At which biaxial strain in the (0001) plane does the maximum zone-centre phonon frequency without LO shift of MgZnO2 (R3m) reach 560.70 cm⁻¹, within 0.70 cm⁻¹? We answer this with PET-MAD-S 1.6 calculations in UPET. Runs can be carried out only at -0.75, 0, +0.75 and +1.5 %, with no intermediate settings.

We start at -0.75 % and obtain 565.67 cm⁻¹.
The first run used a setting at one end of the available range and gave a value above the target, so only settings on one side remain. The next run, at 0 %, gives 560.85 cm⁻¹.
This lies within the tolerance, and the search ends after two runs.